## Crystals that contain indium with a prescribed maximum zone-centre phonon frequency without LO shift

The target is a maximum zone-centre phonon frequency without LO shift of 206.6 cm⁻¹, within 20.0 cm⁻¹, among 12 crystals that contain indium. Each candidate is calculated in turn with PBE+D3(BJ), using VASP. Earlier calculations give the volume per atom of each candidate, as listed below.

```
candidate,structure,volume per atom (Å³)
InBrO,Pmmn,21.710
GaInTeSe,P3m1,29.662
AgInTe2,P-4m2,33.438
GaInSe2,P-3m1,26.930
GaInS2,R3m,23.635
ScInCS,P3m1,20.481
InBPN,P-6m2,17.016
GaInTe2,R3m,32.470
GaInSe2,R3m,26.808
InP,wurtzite,25.587
InBi3Se3S3,R3m,26.007
Ga3InSe2S2,P3m1,24.178
```

For crystals that contain indium, earlier results show that the maximum zone-centre phonon frequency without LO shift is mostly lower where the volume per atom is larger. This rule guides which candidate comes next.

GaInS2 comes first. Its maximum zone-centre phonon frequency without LO shift is 323.2 cm⁻¹.

Since the result exceeds the target, GaInSe2 (R3m) follows, its volume per atom being larger at 26.808 Å³. The result is 262.9 cm⁻¹.

On a straight line through the previous two results, the target falls at a volume per atom of about 29.771 Å³. Next is GaInTeSe (29.662 Å³), giving 251.0 cm⁻¹.

Too high a value calls for a larger volume per atom. The candidate GaInTe2, with 32.470 Å³, is calculated next and gives 241.0 cm⁻¹.

With the result too high, AgInTe2 is chosen for its larger volume per atom of 33.438 Å³. It returns 172.4 cm⁻¹.

After five runs, the search ends without a match. The guiding rule and the values obtained place the volume per atom of the wanted crystal between 32.470 Å³ and 33.438 Å³, yet no candidate left untried has a value in this interval. Closest was AgInTe2, with 172.4 cm⁻¹.